Which of the crystals that contain zinc has the required band gap

Using VASP 6.6.1 at the PW91 level, we looked for a crystal among 11 crystals that contain zinc whose band gap is 1.003 eV, within 0.100 eV, one calculation at a time. Relaxation of the structures had been done with PBEsol ahead of these runs.

Each candidate's mean atomic mass, already known, is given below.

\begin{tabular}{lr}
\hline
candidate & mean atomic mass (u) \\
\hline
NaZnSiHO4 (P2\_12\_12\_1) & 23 \\
Zn6Cd2SeS7 (P3m1) & 58 \\
ZnAl2Ga2Pt (R3m) & 76 \\
Zn3Pt3Sn2 (R3m) & 127 \\
Cs4ZnCl6 (Im-3m) & 74 \\
Zn2AsF (R3m) & 56 \\
ZnCdTe2 (I-42d) & 108 \\
ZnCd7S8 (P3m1) & 69 \\
ZnPt3 (Cu3Au type) & 163 \\
ZnCdSe2 (P3m1) & 84 \\
CaZn2BiAs (P3m1) & 91 \\
\hline
\end{tabular}

The choice is guided by earlier results for crystals that contain zinc: in these, a higher mean atomic mass usually comes with a smaller band gap.

For Cs4ZnCl6, the first candidate, the band gap is 3.961 eV.

Too high. A higher mean atomic mass should help, so ZnPt3 (163 u) comes next, giving 0.000 eV.

From the last two runs, a linear estimate points to a mean atomic mass of about 140 u. Zn3Pt3Sn2, with 127 u, is closest among the rest and yields 0.000 eV.

The result is below the target, so we moved to ZnCdTe2, whose mean atomic mass is lower at 108 u. It gives 0.978 eV.

This is the crystal sought, so the search ends here.